**Cu5AuSn6 (P-3m1): finding the strain along [0001] under uniaxial stress that gives the wanted mean nearest-neighbour distance**

Here we look for a strain along [0001] under uniaxial stress that brings the mean nearest-neighbour distance of Cu5AuSn6 (P-3m1) to 2.6203 Å. The tolerance is 0.0020 Å. The runs use PBEsol in GPAW 26.7.0. Only a fixed set of settings can be run: -1.5, -0.75, 0, +0.75 and +1.5 %.

We start at 0 %. The result is 2.6020 Å. The last value was too low. Since stretching a crystal usually moves its atoms apart, the right move is toward +1.5 %. The result there is 2.6203 Å. That is within the tolerance, so the search stops here.